This search determines the biaxial strain in the (0001) plane that brings the volume per atom of Zn2SiSnO6 (R3) to 10.40 Å³ (tolerance 0.04 Å³). Each run is a PBE calculation in the unnamed code. Runs are available only at -2.4, -1.2, 0, +1.2 and +2.4 %.

Run 1 at 0 %: 10.60 Å³. Because stretching a crystal usually gives it more volume, a value that is too high calls for a move toward −2.4 %. That run gives 10.24 Å³. A straight line through the last two runs reaches the target at about −1.3 %. The nearest available setting, −1.2 %, gives 10.41 Å³. The search is complete after three runs, since this value is within the tolerance.